## Finding the biaxial strain in the (0001) plane that gives Hf8Al4CN3 (P-3m1) the mean nearest-neighbour distance I want

The aim is to locate the biaxial strain in the (0001) plane for which the mean nearest-neighbour distance of Hf8Al4CN3 (P-3m1) comes to 2.44 Å within 0.01 Å, using PBEsol in Quantum ESPRESSO 7.5. The calculations can only be done at 0, +1.5, +3 and +4.5 %, not at values in between.

Starting at 0 %, the calculation yields 2.40 Å. Because stretching a crystal usually moves its atoms apart, a result that is too low points toward +1.5 %. Running that setting gives 2.41 Å. The direction was right, but the step was too small. Going further, to +4.5 %, yields 2.44 Å. The run at +4.5 % gives 2.44 Å, which satisfies the target, and the search ends after three runs.